The goal is to find the biaxial strain in its plane at which the density of states near the Fermi level for ReMoSe4 (single layer) comes to 0.451 states/eV per atom, within 0.007 states/eV per atom. I ran PBEsol calculations in GPAW 26.7.0 at several settings. Keep in mind that runs are only possible at 0, +1, +2 and +3 %, so the answer has to be one of those settings.

First run: +3 %, giving 0.559 states/eV per atom.

That first value was too high, and because it came from the setting at the edge of the range, there's just one direction left to try. +1 % came next and gave 0.455 states/eV per atom.

Good enough, as it's inside the tolerance, and the search ends there.